Target: an elastic constant C11 of 88.6 GPa, within 9.0 GPa. Candidates: 9 crystals of space group P6_3mc. Method: PET-OMAD-S+D3(BJ) in UPET, one candidate per run.

Earlier calculations give the mean nearest-neighbour distance of each candidate:

```
candidate  mean nearest-neighbour distance (Å)
Mg3TeSe2                                2.5739
MgZnSe2                                 2.4466
Al2SeS                                  2.3670
SiSnC2                                  1.9436
NaCdP                                   2.6039
Zn3TeSe2                                2.4427
HfSiC2                                  1.9394
TiSiC2                                  1.9078
SrNiO3                                  2.0127
```

For crystals of space group P6_3mc, earlier results show mean nearest-neighbour distance and elastic constant C11 mostly moving in opposite directions. A larger mean nearest-neighbour distance therefore points to a lower elastic constant C11. The first run, on Al2SeS, yields 100.9 GPa. A larger mean nearest-neighbour distance should lower the result, so Zn3TeSe2 (2.4427 Å) follows and gives 98.2 GPa. This is too high, so the next candidate has a larger mean nearest-neighbour distance: MgZnSe2, at 2.4466 Å. It gives 83.2 GPa. This crystal is the one sought, and the search ends.